Calculations with PBE, run in the unnamed code, are used here to find which of 11 crystals of space group P4/mmm has a density of 6.1 g/cm³, within a tolerance of 0.3 g/cm³, testing one candidate at a time.

We already know the mean atomic mass of all candidates. The table lists it.

```
candidate  mean atomic mass (u)
Mg3ZnO4                    25.3
Zr5TiC6                    48.0
TaTlO4                     74.9
Cd2Se3                     92.3
Sc2GaS                     47.9
TiH2Cl                     21.3
Zn2Si2N                    40.2
SnSe2                      92.2
Sc2SiF2                    31.2
Sc2GaN2                    37.5
SrTa                      134.3
```

Earlier results for crystals of space group P4/mmm show that those with a higher mean atomic mass mostly have a higher density as well. This trend guides the choice among the candidates. We start with Sc2GaN2. Its density is 2.3 g/cm³. This is too low, so the next candidate should have a higher mean atomic mass: SnSe2, with 92.2 u. It gives 6.0 g/cm³. The target of 6.1 g/cm³ has now been reached closely enough, and this crystal ends the search after two runs.